Which of 14 crystals that contain aluminium has a formation energy of -0.6498 eV/atom, within 0.1000 eV/atom? The formation energy is calculated with r2SCAN in VASP 6.6.1, one candidate at a time.

Earlier calculations give the mean nearest-neighbour distance of each candidate:

| candidate | structure | mean nearest-neighbour distance (Å) |
|---|---|---|
| Al3In3Sb4P2 | P3m1 | 2.57 |
| Hf2AlCu | P3m1 | 2.74 |
| Al5BSb6 | P3m1 | 2.58 |
| Al2Ga2InN5 | Cm | 1.92 |
| Sc2AlInN4 | C2/m | 2.16 |
| AlGa2N3 | Cmc2_1 | 1.91 |
| AlIn7Sb2P6 | Pm | 2.54 |
| Al2In4Sb3N3 | Cm | 2.25 |
| Al2AgAuO4 | C2/m | 1.96 |
| ScAlO3 | R3c | 1.91 |
| BaSr3Nb2Al2O12 | I4mm | 2.09 |
| Al5As2P3 | C2 | 2.39 |
| Al2InBP4 | P3m1 | 2.25 |
| Sc6Al3InN10 | Amm2 | 2.12 |

Previous results on crystals that contain aluminium indicate that the formation energy is mostly higher when the mean nearest-neighbour distance is larger. This trend directs the search.

1. For Al2Ga2InN5, the first candidate, the formation energy is -0.9295 eV/atom.
2. Too low. A crystal with a larger mean nearest-neighbour distance is chosen, Al2AgAuO4 (1.96 Å), and gives -2.2008 eV/atom.
3. The result for Al2AgAuO4 moved away from the target, against the rule of thumb. The mean nearest-neighbour distance alone does not decide the outcome. The search continues. Since the value is below the target, the search moves to a larger mean nearest-neighbour distance. Al5As2P3, at 2.39 Å, yields -0.6987 eV/atom.

This matches -0.6498 eV/atom within the tolerance. The search ends here.